Among 16 crystals of space group Amm2, the aim was to find one with a maximum zone-centre phonon frequency without LO shift of 247.5 cm⁻¹ within 30.0 cm⁻¹. The maximum zone-centre phonon frequency without LO shift was calculated for one candidate at a time with PBE in the unnamed code.

The table below gives the mean nearest-neighbour distance for each candidate, as obtained in previous calculations.

```
candidate,mean nearest-neighbour distance (Å)
Ga3InN4,1.991
CsLuTi2O6,1.989
Ni2CuSn,2.577
Ga3InAs4,2.512
CaHf2SnO6,2.071
Ga4SbAs2P,2.464
IrMoO5,1.894
Ga4AsP3,2.396
LaTaPb2O6,2.089
ZrTi7N4,2.079
WMoSi3Ge,2.622
KLuTi2O6,1.996
TaPb2BiO6,2.072
CsLaZr2O6,2.213
SnPN3,1.735
TaNb2VO10,1.816
```

The choice was guided by earlier results for crystals of space group Amm2, in which a larger mean nearest-neighbour distance mostly went with a lower maximum zone-centre phonon frequency without LO shift.

Starting with Ga3InN4, we obtained 646.9 cm⁻¹. The value was above the target. A crystal with a larger mean nearest-neighbour distance, Ga4SbAs2P at 2.464 Å, was calculated next and yielded 316.7 cm⁻¹. The straight line through the previous two results reached the target at a mean nearest-neighbour distance of about 2.563 Å. Among those left, Ni2CuSn was nearest, at 2.577 Å, and its result was 239.8 cm⁻¹. This matched the target of 247.5 cm⁻¹ within the tolerance, so this crystal was the one being looked for.